The target is a band gap of 2.640 eV, within 0.200 eV. There are 15 crystals of space group Cmc2_1 to choose from. Candidates are calculated one by one, using rev-vdW-DF2 in VASP 6.6.1. We start from known values. Earlier calculations give the mean nearest-neighbour distance of all candidates, listed here.

| candidate | mean nearest-neighbour distance (Å) |
|---|---|
| GaCuO2 | 1.908 |
| ClF3 | 1.714 |
| MgGeO2 | 1.943 |
| SnPbO2 | 2.174 |
| GeSn3Se4 | 2.685 |
| Sn4Te3S | 2.819 |
| HCl | 1.317 |
| Sn2SbS2I3 | 2.782 |
| SnO | 2.162 |
| H2O | 1.009 |
| HfGeTe4 | 2.758 |
| AsN | 1.912 |
| Ge4Se3S | 2.525 |
| Ge4TeSe3 | 2.608 |
| In2Te5 | 2.845 |

Earlier results cover crystals of space group Cmc2_1. In them, the band gap is mostly smaller where the mean nearest-neighbour distance is larger. This helps decide which candidate to try.

1. Start with Ge4Se3S. The calculation gives 0.770 eV.
2. The result is below the target. A crystal with a smaller mean nearest-neighbour distance is needed. GaCuO2 has a mean nearest-neighbour distance of 1.908 Å, and it gives 0.000 eV.
3. This step went the wrong way. GaCuO2 was chosen for its mean nearest-neighbour distance, but the result moved away. The mean nearest-neighbour distance alone does not decide. The search continues. Since the value falls short of the target, the next candidate should have a smaller mean nearest-neighbour distance. The choice falls on H2O (1.009 Å), which gives 5.288 eV.
4. The last two results define a straight line. That line meets the target at a mean nearest-neighbour distance near 1.459 Å. So HCl is next, at 1.317 Å. It yields 5.630 eV.
5. HCl shows the limits of the guide. Its result is further from the target. The mean nearest-neighbour distance does not explain everything. The search goes on. Since the value exceeds the target, the next candidate should have a larger mean nearest-neighbour distance. This is ClF3, at 1.714 Å, which yields 2.640 eV.

ClF3 reaches 2.640 eV, close enough to 2.640 eV. It took five runs to find it.